Which of 11 films with (101) faces has a work function of 4.34 eV, within 0.04 eV? Candidates were calculated one after another with PBEsol in Quantum ESPRESSO 7.5. The mean nearest-neighbour distance of each candidate, known from earlier calculations, is listed in the following table.

```
candidate     crystal structure                   film  mean nearest-neighbour distance (Å)
CoNiSi4(101)             P4/mmm                  9.2 Å                               2.2876
RhPb2(101)               I4/mcm                  6.6 Å                               2.7415
Cu3SO2(101)                   –  8 Å, S at the surface                               1.9411
Fe2B(101)                I4/mcm                  4.8 Å                               2.0418
CuO(101)               P4_2/mmc                 12.6 Å                               1.8836
In2Ag(101)               I4/mcm                  4.3 Å                               2.8350
In2Ni(101)               I4/mcm                 10.3 Å                               2.6014
TaP4(101)                P4/mmm                  5.4 Å                               2.2765
SrCo2P2(101)             I4/mmm                 10.6 Å                               2.3278
TiGa(101)                P4/mmm                  9.1 Å                               2.7330
Al4CuRu(101)             P4/mmm                  6.7 Å                               2.4355
```

In earlier results for films with (101) faces, those with a larger mean nearest-neighbour distance were mostly found to have a smaller work function, and the candidates were selected accordingly.

For Fe2B(101), the first candidate, the calculated work function is 4.44 eV. With the value above the target, we turned to TaP4(101), whose mean nearest-neighbour distance is larger at 2.2765 Å, giving 4.71 eV. Contrary to expectation, TaP4(101) brought the result further away. Other factors besides the mean nearest-neighbour distance play a role, and the search goes on. Next, In2Ni(101) was chosen for its larger mean nearest-neighbour distance of 2.6014 Å, since the previous value was too high. It yields 4.30 eV. The search among crystals stopped here, with the sought crystal identified after three runs.